For GaP (zinc blende), the question is which biaxial strain in the (001) plane brings the maximum zone-centre phonon frequency without LO shift to 352.83 cm⁻¹ within 0.60 cm⁻¹. Calculations with PBEsol in VASP 6.6.1 were used to find out. Because the available runs cover just -0.75, 0, +0.75 and +1.5 %, the question can only be answered to the resolution of these settings.

Starting at −0.75 % gives a value of 361.00 cm⁻¹.

The first run used the setting at one end of the available range, and the value it gave was too high. This meant that only the settings on one side of it were left to try, so the next run used +0.75 %, which gave 353.21 cm⁻¹.

As this falls within the tolerance, no further runs were needed.